The aim was a minimum direct gap of 2.66 eV for TaNbO5 (Pm), to within 0.03 eV, by adjusting the pressure. The calculations used WC in GPAW 26.7.0. Before these calculations, the structures were relaxed with a different method, r2SCAN. The available settings are limited to 0, 2.5, 5 and 10 GPa, so the answer has to be taken from among these.

At 0 GPa, the calculation gives 2.41 eV. Since the starting point was an extreme setting and the result was too low, the search can only move in one direction. The next candidate is 2.5 GPa, and it yields 2.50 eV. Drawing a straight line through the two most recent points puts the target near 6.9 GPa, so the next run is at 5 GPa, the closest setting available, and it yields 2.67 eV. This meets the target within the tolerance. The search is complete after three runs.